## Finding a crystal with a chosen density among crystals that contain lanthanum

Goal: a density of 6.1 g/cm³, within 0.2 g/cm³, among 13 crystals that contain lanthanum. Method: MACE-MPA-0 in MACE 0.3.16, applied to one candidate after another.

We already know the mean atomic mass of every candidate. It is listed below:

| candidate | structure | mean atomic mass (u) |
|---|---|---|
| LaOs2Si2 | I4/mmm | 115 |
| LaCuSO | P4/nmm | 63 |
| La2Tl2Sb2O | Imm2 | 135 |
| LaLuTa2O8 | C2 | 67 |
| LaGa3 | Cu3Au type | 87 |
| LaNbGe2O8 | I-4m2 | 42 |
| Rb2LaLuS4 | C2/m | 77 |
| La2Br3Cl3 | P-6 | 78 |
| LaAl2BO6 | R32 | 30 |
| LaNiIrAs2 | P4/nmm | 108 |
| Ba2LaTaO6 | P4/mmm | 69 |
| LaYCO | R3m | 64 |
| La2Mn3Ir3Ge4 | P2/m | 109 |

Earlier results for crystals that contain lanthanum show a trend. Those with a higher mean atomic mass mostly have a higher density. We use this to guide the choice.

First candidate: LaNiIrAs2, with a density of 9.7 g/cm³.

We are above the target. We pick a crystal with a lower mean atomic mass. That is LaCuSO, with 63 u, and it gives 6.1 g/cm³.

This crystal is the one sought. The search took two runs.